Our task is to locate the pressure that brings the lattice parameter c of Ti2CS (P6_3/mmc) to 10.99 Å, within 0.01 Å, by means of PBEsol calculations in GPAW 26.7.0. The search is restricted to the settings at which runs can be performed, namely 0, 2.5, 5 and 10 GPa.

We begin at 0 GPa, which yields 11.15 Å. Because pressure usually shortens the lattice parameters, a result that is too high tells us on which side of the current setting to look. The next run uses 2.5 GPa and yields 11.11 Å.

A linear estimate from the last two results places the target near 10.0 GPa. We therefore run at 10 GPa, the nearest setting available, and obtain 11.00 Å. This value is close enough to 10.99 Å, and the search is complete after three runs.